Screening crystals that contain aluminium for a target minimum direct gap

Which of 13 crystals that contain aluminium has a minimum direct gap of 2.49 eV, to within 0.10 eV? To answer this, the minimum direct gap is calculated for one candidate at a time, with TM in VASP. For each candidate we already know the mean atomic mass, as listed below.

| candidate | structure | mean atomic mass (u) |
|---|---|---|
| AlN | wurtzite | 20 |
| AlSiCN | P3m1 | 20 |
| Al2AsP | R3m | 40 |
| LiAlC | half-Heusler | 15 |
| Al2GaSb2P | Imm2 | 66 |
| Al2O3 | R3m | 20 |
| AlB2N3 | Imm2 | 15 |
| AlGa2N3 | Imm2 | 35 |
| MgZrAlIr | F-43m | 84 |
| AlAs | P4_2/mnm | 51 |
| AlP | P4_2/mnm | 29 |
| Al2Se2S | Cm | 49 |
| AlP | zinc blende | 29 |

Since earlier results for crystals that contain aluminium show the minimum direct gap mostly to be smaller when the mean atomic mass is higher, the candidates are chosen with this in mind.

1. For the first candidate, AlSiCN, the minimum direct gap comes out at 4.29 eV.
2. As the result lies above the target, the next choice is AlAs, with a higher mean atomic mass of 51 u. It gives 1.65 eV.
3. From the last two results, a straight line suggests a mean atomic mass of about 41 u. The remaining candidate closest to this is Al2AsP (40 u), giving 2.22 eV.
4. The last two results, taken on a straight line, point to a mean atomic mass of about 35 u. We therefore take AlGa2N3, whose mean atomic mass of 35 u is nearest, and obtain 2.45 eV.

Since this agrees with 2.49 eV, the crystal sought has been found, after four runs.